### Ca2N (R-3m): the mean nearest-neighbour distance as a function of the pressure

This search looks for the pressure at which the mean nearest-neighbour distance of Ca2N (R-3m) equals 2.3955 Å, with a tolerance of 0.0020 Å. The calculations are done with PBE in SIESTA. No setting other than 0, 1, 2 and 3 GPa is available for a run.

Run one is made at 0 GPa and gives 2.4275 Å.

So far the result is too high. It is known that pressure usually brings the atoms closer together. The search therefore moves to 1 GPa, which gives 2.4163 Å.

A straight line through the last two runs reaches the target at about 2.9 GPa. The nearest available setting is 3 GPa, which gives 2.3965 Å.

This meets the tolerance. The search is complete.

All runs are collected in the following table, in chronological order.

| pressure (GPa) | mean nearest-neighbour distance (Å) |
|---|---|
| 0 | 2.4275 |
| 1 | 2.4163 |
| 3 | 2.3965 |